We determine the biaxial strain in the (100) plane at which the strain normal to the plane of TiGeO4 (Cmmm) reaches -0.580 % to within 0.100 %, using rigid-ion Morse calculations in LAMMPS. The search is restricted to the discrete settings -2, -1, +1 and +2 %.

The search begins at +2 %, where the value is -1.116 %.

The result to date is too low. It is established that a crystal that is stretched in a plane usually gets thinner across it, so the search continues with -1 %, for which a value of 0.602 % is obtained.

A linear estimate from the two latest runs gives approximately +1.1 %. Running at the nearest available setting, +1 %, yields -0.575 %.

Agreement with -0.580 % is thus achieved within the tolerance, concluding the search after three runs.